## Search over biaxial strain in the (100) plane for a target density in MoSeS (Cm)

For MoSeS (Cm), we searched for the biaxial strain in the (100) plane at which the density equals 6.30 g/cm³ to within 0.02 g/cm³, using PBE+D3(BJ) as implemented in VASP 6.6.1. Only the settings -3.6, -2.4, -1.2 and 0 % are accessible in these calculations.

The search begins at 0 %, with a result of 6.19 g/cm³. Our value is too low. We know that stretching a crystal usually lowers its density, so the next setting to try is -2.4 %, and it yields 6.44 g/cm³. The linear estimate based on the last two runs is about -1.1 %. At -1.2 %, the nearest setting available, the result is 6.31 g/cm³. The result falls within the tolerance, which completes the search after three runs.